# Screening crystals that contain tin for a target band gap

Using PBE in Quantum ESPRESSO, I went through 13 crystals that contain tin one at a time to find one with a band gap of 3.14 eV, allowing 0.10 eV. Earlier calculations had given the mean nearest-neighbour distance for every candidate, listed below.

\begin{tabular}{lr}
\hline
candidate & mean nearest-neighbour distance (Å) \\
\hline
Si3GeSn2 (P3m1) & 2.51 \\
SiSn6O8 (P6\_3mc) & 1.96 \\
Sn4BiSb3O14 (R-3m) & 2.15 \\
ZnCdSn2O6 (Cm) & 2.05 \\
La6SnPb (P4/mmm) & 3.57 \\
GeSn2S3 (P-3m1) & 2.84 \\
SnSiO4 (I-4) & 1.69 \\
Rb2SnF6 (P-3m1) & 2.23 \\
MgSnO2 (P3m1) & 2.08 \\
SiSn2Pb (P3m1) & 2.72 \\
Mg3SnO4 (Pm-3m) & 2.29 \\
GeSn2C (Cm) & 2.34 \\
Si2GeSn3N8 (Pm) & 1.84 \\
\hline
\end{tabular}

Among crystals that contain tin, earlier results showed mean nearest-neighbour distance and band gap mostly moving in opposite directions: a larger mean nearest-neighbour distance usually meant a smaller band gap. This guided the choice.

My first pick was Si3GeSn2, with a result of 0.00 eV.

The result fell short, so the next pick was Si2GeSn3N8, which has a smaller mean nearest-neighbour distance (1.84 Å). That gave 1.26 eV.

Since the value was too low, I went for SnSiO4, with a smaller mean nearest-neighbour distance of 1.69 Å. It came out at 3.20 eV.

The result was within the tolerance, so the search among the crystals ended here after three runs.